Among 12 crystals of space group Cm, we look for a longitudinal speed of sound of 5.76 km/s, allowing 0.20 km/s. Candidates are calculated one after another with MACE-MPA-0+D3(BJ) in MACE 0.3.16. The mean atomic mass is already known for each candidate and is listed below.

| candidate | mean atomic mass (u) |
|---|---|
| YAl2Ga4InN8 | 40.5 |
| ScTaNbAlO8 | 39.5 |
| ScAlGaInO6 | 35.2 |
| ZrSi2Ge4SnO16 | 33.9 |
| GaIn4Sb3As2 | 104.4 |
| Cd4Te2SeS | 102.0 |
| Al6Sb5P | 66.8 |
| ScAlO3 | 24.0 |
| HfIn4Si2GeO14 | 45.0 |
| Al2SiGeO7 | 24.2 |
| CaMg2ZnCd2Se6 | 71.1 |
| TaNbAl2O8 | 38.0 |

Among crystals of space group Cm, a higher mean atomic mass has mostly gone with a lower longitudinal speed of sound in earlier results. We use this to pick candidates. The first candidate is TaNbAl2O8, with a longitudinal speed of sound of 7.20 km/s. The value is above the target. The next candidate should have a higher mean atomic mass. Al6Sb5P has 66.8 u, and it gives 4.93 km/s. The result is below the target. Next is HfIn4Si2GeO14, with a lower mean atomic mass of 45.0 u, giving 5.52 km/s. Since the value falls short, we try YAl2Ga4InN8, whose mean atomic mass is lower at 40.5 u. It gives 6.82 km/s. The search closes here with no crystal found. Based on the results and the search rule, the wanted crystal should have a mean atomic mass between 40.5 u and 45.0 u. No remaining candidate lies there, and the nearest value came from HfIn4Si2GeO14, with 5.52 km/s.